From a set of 10 crystals of space group P-3m1, a crystal with a density of states near the Fermi level of 0.19 states/eV per atom, within 0.01 states/eV per atom, is to be found by successive HSE06 calculations with the unnamed plane-wave code. The crystal structures had been relaxed beforehand with r2SCAN. The following table gives the mean atomic mass of each candidate, which is known in advance.

```json
[
  {"candidate": "Zr3C2N", "mean atomic mass (u)": 52},
  {"candidate": "Ti3C2N", "mean atomic mass (u)": 30},
  {"candidate": "NiAuSn2", "mean atomic mass (u)": 123},
  {"candidate": "Ti3Al2Mo", "mean atomic mass (u)": 49},
  {"candidate": "Al3NiCu2", "mean atomic mass (u)": 44},
  {"candidate": "CrAg2O2", "mean atomic mass (u)": 60},
  {"candidate": "CoAuSn2", "mean atomic mass (u)": 123},
  {"candidate": "Al3Cu2", "mean atomic mass (u)": 42},
  {"candidate": "AuRhSn2", "mean atomic mass (u)": 134},
  {"candidate": "Hf3C2N", "mean atomic mass (u)": 96}
]
```

Among crystals of space group P-3m1, a higher density of states near the Fermi level has mostly been found together with a higher mean atomic mass in earlier work. The selection is guided accordingly. A value of 0.35 states/eV per atom is obtained for AuRhSn2, the first candidate. A lower mean atomic mass is sought next because the value is too high, and CrAg2O2, with a mean atomic mass of 60 u, gives 0.22 states/eV per atom. Since this result is too high, a crystal with a lower mean atomic mass is selected next: Ti3Al2Mo, with 49 u, which gives 0.25 states/eV per atom. Against the rule of thumb, Ti3Al2Mo gives a value further from the target. The mean atomic mass is therefore not the only relevant factor, and further candidates are examined. A lower mean atomic mass is sought next because the value is too high, and Al3Cu2, with a mean atomic mass of 42 u, gives 0.19 states/eV per atom. The target of 0.19 states/eV per atom is thus met by this crystal, and no further candidates were examined.